## The strain along [11-20] under uniaxial stress at which SiO2 (P6_3/mmc) reaches a target uniaxial stress

The question here is which strain along [11-20] under uniaxial stress gives SiO2 (P6_3/mmc) a uniaxial stress of −3.269 GPa, to within 0.300 GPa. Calculations with PET-OMAD-S, run in UPET, are used to answer it. The possible settings for a run are limited to -2.4, -1.2, +1.2 and +2.4 %, so the answer has to be found among these values.

At +2.4 %, the starting point, the calculation gives 3.404 GPa. The value so far is too high. Since more stretching needs more tensile stress, the next run moves to +1.2 %, which gives 1.707 GPa. From the last two results a linear estimate of −2.3 % follows. The nearest available setting to this is −2.4 %, which gives −3.463 GPa. That is within the tolerance, and no further run is needed.

The table below lists all runs described above, in the order in which they were carried out.

```
strain (%)  uniaxial stress (GPa)
2.4                         3.404
1.2                         1.707
−2.4                       −3.463
```